Finding the strain along [0001] under uniaxial stress that gives CdSe (wurtzite) a chosen volume per atom

The volume per atom of CdSe (wurtzite) is to be brought to 28.704 Å³, within 0.010 Å³, by choosing the strain along [0001] under uniaxial stress. PET-OMat-S+D3(BJ) calculations in UPET are used. Calculations are available only at -1, -0.5, 0, +0.5 and +1 %.

A first calculation at 0 % yields 28.728 Å³. The result so far was too high. Since stretching a crystal usually gives it more volume, the next run used -1 %. It gave 28.625 Å³.

Since the target lies between the values at -1 % and 0 %, the next setting is -0.5 %. It yields 28.677 Å³. Neither -0.5 % nor 0 % gives a result within the tolerance, although the target of 28.704 Å³ lies between them. They are neighbouring settings. The closer value, 28.728 Å³, belongs to 0 %. A straight line between the two results reaches the target at about -0.24 %.

The table below lists all runs described above, in the order in which they were made.

```
strain (%),volume per atom (Å³)
0,28.728
-1,28.625
-0.5,28.677
```